**Exercise: choosing among crystals that contain arsenic by volume per atom**

Which of these 12 crystals that contain arsenic reaches a volume per atom of 11.550 Å³, within 0.400 Å³? Candidates are calculated singly with PET-OMAD-S in UPET. The table below lists the mean atomic mass of each candidate, known in advance.

| candidate | mean atomic mass (u) |
|---|---|
| AlGaInAs3 (Imm2) | 72.72 |
| Al2In4As3N3 (Pmm2) | 65.00 |
| BeSnAs2 (I-42d) | 69.39 |
| CdAs2O6 (P-31m) | 39.81 |
| Al2InSb2As (Imm2) | 81.20 |
| Al2In2SbAs2P (Pmm2) | 73.27 |
| Al8SbAs6P (Pmm2) | 51.13 |
| LaRu2As2 (I4/mmm) | 98.18 |
| Sb2AsS2 (C2/m) | 76.51 |
| GaIn4Sb3As2 (R3m) | 104.41 |
| GaInAs2 (C2) | 83.60 |
| ZnSnAs2 (P-4m2) | 83.48 |

Earlier results for crystals that contain arsenic show that a higher mean atomic mass mostly goes with a larger volume per atom. This guides the choice.

1. We start with Al8SbAs6P: 23.268 Å³.
2. The result is above the target, so we move to a lower mean atomic mass and take CdAs2O6, at 39.81 u. Result: 11.334 Å³.

This is the one looked for. It agrees with 11.550 Å³ within the tolerance.